Calculations with PBE+D3(BJ) in GPAW 26.7.0 are made, one candidate after another, to find which of 11 crystals that contain zinc reaches a formation energy of -1.169 eV/atom within 0.050 eV/atom.

The mean atomic mass is already known for each candidate and is listed below:

| candidate | mean atomic mass (u) |
|---|---|
| ZnCu2GeTe4 (I-42m) | 97 |
| ZnSnS3 (R3c) | 56 |
| KZn2 (cubic Laves) | 57 |
| ZnSe2 (Pa-3) | 74 |
| ZnBeO2 (P3m1) | 27 |
| Zn2HgSbP (P4mm) | 97 |
| ZnPbTe2 (P6_3mc) | 132 |
| ZnPbI4 (P3m1) | 130 |
| ZnCd2Cl6 (C2/m) | 56 |
| ZnSnO2 (Pmm2) | 54 |
| ZnAl2P2I2 (Fmm2) | 62 |

For crystals that contain zinc, previous results indicate that the formation energy is mostly higher where the mean atomic mass is higher. The choice of the next candidate is based on this trend. The first calculation concerns ZnCu2GeTe4, and the result is -0.111 eV/atom. As the result exceeds the target, the next candidate should have a lower mean atomic mass. ZnSnO2, with 54 u, gives -1.149 eV/atom. This value agrees with the target of -1.169 eV/atom within the tolerance, so this crystal is the one sought.